Objective: find the biaxial strain in the (0001) plane at which the in-plane stress of Ta2GeSnC2 (P3m1) reaches 1.29 GPa, within 0.20 GPa. Method: LDA calculations in GPAW. Calculations can be carried out for -1, -0.5, +0.5 and +1 % only, and at no other setting.

Run 1 at +1 %: 2.25 GPa. Status: too high. Because more stretching needs more tensile stress, the search moves to +0.5 %, which yields 1.16 GPa. This satisfies the tolerance, so no further runs are needed. Total: two runs. Interpolation between the runs puts exactly 1.29 GPa at about +0.560 %.